In this example we have 12 crystals of three elements and want to find one whose Debye temperature is 736.24 K, within 20.00 K. The Debye temperature is calculated for one candidate at a time, using LDA in the unnamed code.

The table below lists the mean nearest-neighbour distance of all candidates, taken from calculations done earlier.

| candidate | mean nearest-neighbour distance (Å) |
|---|---|
| Ba4SeS7 (P1) | 2.46 |
| MgSiO3 (R-3) | 1.80 |
| Mn3Ge2Pb (P6/mmm) | 2.47 |
| WMo2Sn6 (C222) | 2.86 |
| CuGeAs (half-Heusler) | 2.54 |
| LaFeO3 (cubic perovskite) | 2.04 |
| MgSnO3 (R-3) | 2.02 |
| PdAsP (Cc) | 2.31 |
| MgTiO3 (R-3) | 1.88 |
| Pb4ICl7 (Pm) | 2.88 |
| MgGeO3 (R-3) | 1.88 |
| ZnCdTe2 (P-4m2) | 2.65 |

Earlier results for crystals of three elements show that those with a larger mean nearest-neighbour distance mostly have a lower Debye temperature, and we can use this to guide our choice.

To get started, we calculate LaFeO3 and obtain 547.29 K.

The result is too low. Following our rule, we turn to MgSiO3, which has a smaller mean nearest-neighbour distance of 1.80 Å, and obtain 945.79 K.

This is too high, so we next try a crystal with a larger mean nearest-neighbour distance: MgSnO3, whose mean nearest-neighbour distance is 2.02 Å. It gives 567.99 K.

Since the result is too low, the next candidate should have a smaller mean nearest-neighbour distance. MgTiO3, at 1.88 Å, gives 749.86 K.

That is close enough to 736.24 K, which makes this crystal the one we wanted. We needed four runs to find it.